Which of 9 crystals of space group C2/m has a transverse speed of sound of 3.40 km/s, within 0.10 km/s? We calculate the transverse speed of sound with PBEsol in Quantum ESPRESSO, one candidate at a time. We already know the mean nearest-neighbour distance of each candidate from previous calculations. The values are as follows.

| candidate | mean nearest-neighbour distance (Å) |
|---|---|
| Pb2SeS | 2.98 |
| ScAl5N6 | 2.01 |
| Na2GaCoO4 | 2.05 |
| In2IBr | 3.11 |
| Na3Li3Br2Cl4 | 2.61 |
| CoSi | 2.30 |
| Mg3Sb2 | 2.87 |
| NaLiAl2O4 | 1.99 |
| MgAs2O6 | 1.75 |

For crystals of space group C2/m, earlier results link a larger mean nearest-neighbour distance to a lower transverse speed of sound in most cases. We let this steer the search.

We start with Pb2SeS, whose transverse speed of sound comes out at 1.97 km/s. The result falls short, so we pick Na3Li3Br2Cl4, whose mean nearest-neighbour distance is smaller at 2.61 Å. We obtain 2.47 km/s. A straight line through the last two results puts the target at a mean nearest-neighbour distance of about 1.92 Å. Of the candidates left, NaLiAl2O4 comes nearest (1.99 Å), and it gives 5.41 km/s. The last two results, on a straight line, place the target at a mean nearest-neighbour distance near 2.41 Å. CoSi lies closest with 2.30 Å and gives 4.06 km/s. With a target of 3.40 km/s, the results and the search rule bound the mean nearest-neighbour distance below by 2.30 Å and above by 2.61 Å. No untried candidate lies within these bounds, so the search stops after four runs without a result. The closest result is that of CoSi, 4.06 km/s.